Our task concerns CoNi3Si8 (Cmmm). We look for the strain along [001] under uniaxial stress at which its density is 4.825 g/cm³, within 0.004 g/cm³. The calculations use MACE-MPA-0 and run in MACE 0.3.16. Keep in mind that only a few settings are available. They are -3, -1.5, 0, +1.5 and +3 %.

At 0 %, the first calculation yields 4.794 g/cm³. The current value is too low. Here the physics helps, since stretching a crystal usually lowers its density. The next setting is therefore -3 %. It gives 4.833 g/cm³. One result is above the target and one is below. They come from -3 % and 0 %. So we run at -1.5 %, between them, and obtain 4.814 g/cm³. Between -3 % and -1.5 % there are no more settings to try. The target of 4.825 g/cm³ sits between their two results. Both results fall outside the tolerance. We report -3 % as the closest, with 4.833 g/cm³. A straight line through both results meets the target near -2.4 %.

Let us gather all the runs in one place. The table below shows them in the order they were made.

| strain (%) | density (g/cm³) |
|---|---|
| 0 | 4.794 |
| -3 | 4.833 |
| -1.5 | 4.814 |